We sought the share of Na replaced by Mg at which the distance to the site's neighbours of NaAlSi (P4/nmm) reaches 3.265 Å, within 0.007 Å. The distance to the site's neighbours was calculated with LDA in CP2K. Only 0, 6.25, 12.5 and 25 % are available as settings for the runs.

A first calculation at 0 % yields 3.278 Å.

An extreme setting was tried first. It gave a value that was too high, which left settings on one side only. The second run, with 12.5 %, gave 3.239 Å.

A straight line through the last two runs points to about 4.2 %. The run at 6.25 %, the nearest setting, gives 3.244 Å.

0 % and 6.25 % are adjacent settings, and the target of 3.265 Å falls between their results. Neither result lies within the tolerance. The search therefore ends without a match. The nearest result is 3.278 Å, from 0 %. By linear interpolation, the target would be reached near 2.4 %.